Calculations with vdW-DF3-opt2 in Quantum ESPRESSO 7.5 were used to find the pressure that brings the minimum direct gap of H4C9N2O (C2/m) to 1.29 eV within 0.01 eV. Within this data set, the setting takes the values 0, 1, 2 and 4 GPa only.

A first run was made at 0 GPa. It gives 1.41 eV. A value that is too high at the very end of the range leaves only the settings on one side to be tried, and the search accordingly moved to 1 GPa, where the result was 1.34 eV.

A straight line through the last two runs reaches the target at about 1.7 GPa. The nearest available setting is 2 GPa, which gives 1.29 eV. This value lies within the tolerance of the target, and the search stops here.